Calculations with PBE in Quantum ESPRESSO 7.5 are used to locate the pressure at which the minimum direct gap of NaSbF6 (Fm-3m) reaches 5.42 eV to within 0.02 eV. The geometries were taken from a preceding relaxation with r2SCAN. Runs are limited to 0, 2.5, 5 and 10 GPa, and no intermediate settings are available.

Starting at 0 GPa, we obtain 5.28 eV. At the extreme setting used first, the value was too low. Settings on one side are therefore the only ones left, and 5 GPa was tried next. It gave 5.53 eV.

From the last two runs, a linear estimate puts the target at roughly 2.8 GPa. The run at 2.5 GPa, the nearest available setting, gives 5.41 eV. This lies within the tolerance, and the search is complete after three runs in total.

The table below gives the complete set of runs described here, in chronological order.

```
pressure (GPa)  minimum direct gap (eV)
0                                  5.28
5                                  5.53
2.5                                5.41
```